**Dependence of the density of states near the Fermi level of TiAg (P4/nmm) on the strain along [001] under uniaxial stress**

I looked for the strain along [001] under uniaxial stress at which the density of states near the Fermi level of TiAg (P4/nmm) reaches 0.513 states/eV per atom, within 0.004 states/eV per atom, by calculating it with PBEsol in Quantum ESPRESSO. Only 0, +0.75, +1.5 and +2.25 % can be used as settings.

At 0 %, the first calculation yields 0.487 states/eV per atom. The value from the first run, taken at an end of the range, was too low. The settings left to try all lie on the same side of it. Of these, +1.5 % is next, with a result of 0.540 states/eV per atom. Drawing a straight line through the two most recent results puts the target at roughly +0.74 %. The nearest setting I can use is +0.75 %. It gives 0.513 states/eV per atom. This is within the tolerance of the target, so I stopped the search here.